The search covers 11 crystals of space group P-3m1 that contain nitrogen, with the aim of finding a basal-plane product of resistivity and mean free path of 8.44 ×10⁻¹⁶ Ω m² (tolerance 0.60 ×10⁻¹⁶ Ω m²). Candidates were calculated one after another with r2SCAN in the unnamed plane-wave code. The table below lists the volume per atom of each candidate as known from earlier calculations.

\begin{tabular}{lr}
\hline
candidate & volume per atom (Å³) \\
\hline
TiTaN2 & 10.291 \\
Zr2HfCN2 & 12.282 \\
TaNbN2 & 10.803 \\
Hf2CN & 12.094 \\
Zr2CN & 12.583 \\
Zr2NbN3 & 11.588 \\
TaMo2C2N & 10.560 \\
Zr2NbCN2 & 11.901 \\
Hf2TiN3 & 10.944 \\
Hf2TiCN2 & 11.224 \\
Zr2HfN3 & 11.906 \\
\hline
\end{tabular}

Within crystals of space group P-3m1 that contain nitrogen, earlier results link a larger volume per atom to a larger basal-plane product of resistivity and mean free path in most cases. The candidates were chosen on this basis.

The first candidate is Zr2HfCN2, with a basal-plane product of resistivity and mean free path of 9.24 ×10⁻¹⁶ Ω m². The result is too high. The next candidate, Hf2CN, has a smaller volume per atom (12.094 Å³) and gives 22.29 ×10⁻¹⁶ Ω m². Against the rule of thumb, Hf2CN lies further from the target. Other factors than the volume per atom evidently matter. The search continues. To lower the result, a candidate with a smaller volume per atom was selected: TiTaN2, with 10.291 Å³. It gives 8.07 ×10⁻¹⁶ Ω m². This crystal meets the criterion, and the search stops here.